The aim is to find the biaxial strain in the (001) plane at which the Fermi velocity of GaCdCu (Pmmm) reaches 10.70 ×10⁵ m/s, within 0.01 ×10⁵ m/s. This is determined by calculations with PBEsol in VASP. Runs can be carried out at -2.25, -1.5, -0.75 and 0 % only.

The search begins at 0 %, where the result is 10.52 ×10⁵ m/s. With the first run placed at the limit of the range and its value below the target, the choice of direction is fixed. The workflow proceeds to -0.75 %, for which the result is 10.60 ×10⁵ m/s. A straight line through the last two runs reaches the target at about -1.69 %. The nearest available setting is -1.5 %, which gives 10.66 ×10⁵ m/s. From the last two points, a linear estimate puts the target at roughly -2.00 %. Using -2.25 %, the nearest available setting, the calculation gives 10.70 ×10⁵ m/s. The target is met at -2.25 %, where the value is 10.70 ×10⁵ m/s. This concludes the search after four runs.